### A crystal with a given transverse speed of sound among crystals of space group Imm2 that contain tin

The task is to find, among 8 crystals of space group Imm2 that contain tin, a crystal whose transverse speed of sound is 2.3 km/s within 0.1 km/s. Each candidate is calculated in turn with PET-OMAD-S, using UPET. For all candidates, the mean atomic mass is known in advance:

| candidate | mean atomic mass (u) |
|---|---|
| SiSn | 73.40 |
| Ge4Sn2Pb3C | 116.16 |
| Si9Sn | 37.15 |
| SiGe2Sn3 | 88.25 |
| SiSn8C | 98.98 |
| Si4Ge5Sn | 59.42 |
| Si3Ge2Sn | 58.04 |
| GeSn2Pb2 | 144.89 |

Earlier results for crystals of space group Imm2 that contain tin show that those with a higher mean atomic mass mostly have a lower transverse speed of sound. This guides the choice of the next candidate.

First comes SiGe2Sn3, whose transverse speed of sound is 2.0 km/s. This is too low, so the next candidate has a lower mean atomic mass: SiSn, at 73.40 u. It gives 2.3 km/s. This crystal is the one sought, and the search ends.